## Finding a target degree of spin polarisation near the Fermi level among crystals of space group P-6m2 that contain tin

This section looks for a degree of spin polarisation near the Fermi level of 43 %, within 2 %, among 9 crystals of space group P-6m2 that contain tin. We compute the degree of spin polarisation near the Fermi level of each candidate separately, with PBEsol in GPAW 26.7.0. For all candidates, the mean atomic mass is known in advance. It is given below.

\begin{tabular}{lr}
\hline
candidate & mean atomic mass (u) \\
\hline
Co3Au3Sn2 & 125.64 \\
CoAu2Sn & 142.90 \\
CoCu2Sn & 76.18 \\
Cr4AlSnC2 & 47.21 \\
Fe3Ni3Sn2 & 72.63 \\
Ru4GeSn & 99.27 \\
Co2AuSn & 108.39 \\
Sc2CoSnO6 & 36.35 \\
ZnCr4SnC2 & 52.01 \\
\hline
\end{tabular}

Among crystals of space group P-6m2 that contain tin, earlier results link a higher mean atomic mass to a higher degree of spin polarisation near the Fermi level in most cases. This guides the search.

The search begins with Co2AuSn, which gives a degree of spin polarisation near the Fermi level of 62 %. Since the result is too high, CoCu2Sn comes next. Its mean atomic mass of 76.18 u is lower. The calculation gives 63 %. CoCu2Sn does not follow the rule of thumb. Its result is further from the target. Other factors besides the mean atomic mass must matter. We go on. Since the result is too high, ZnCr4SnC2 comes next. Its mean atomic mass of 52.01 u is lower. The calculation gives 4 %. A linear estimate from the last two results points to a mean atomic mass near 67.99 u. The closest remaining candidate is Fe3Ni3Sn2 (72.63 u). Its result is 44 %. This is the crystal that was looked for. The search took four runs.